The biaxial strain in the (0001) plane is varied until the calculated volume per atom of NbMoS4 (P-6m2) comes within 0.060 Å³ of 17.574 Å³. All runs use PBE+D3(BJ) in the unnamed code. Runs are restricted to the settings -1.2, 0, +1.2 and +2.4 %.

Starting at 0 %, the calculation gives 17.978 Å³.
At this stage the result was too high. It is known that stretching a crystal usually gives it more volume. Accordingly, the search moved to −1.2 %, where the calculated value was 17.596 Å³.
This result lies within the tolerance, and the search ended.